Task: find the pressure at which the lattice parameter a of FeNi3 (R-3m) reaches 2.457 Å, within 0.003 Å. Calculations with EAM in LAMMPS answer this. Runs are possible only at 0, 3, 6, 9 and 12 GPa.

A first calculation at 0 GPa returns 2.494 Å.

The value so far is too high. Since pressure usually shortens the lattice parameters, the next setting is 3 GPa. It gives 2.480 Å.

The last two results, joined by a straight line, point to about 7.9 GPa. At 9 GPa, the closest setting, the value is 2.455 Å.

That is within the tolerance of the target, so the search ends.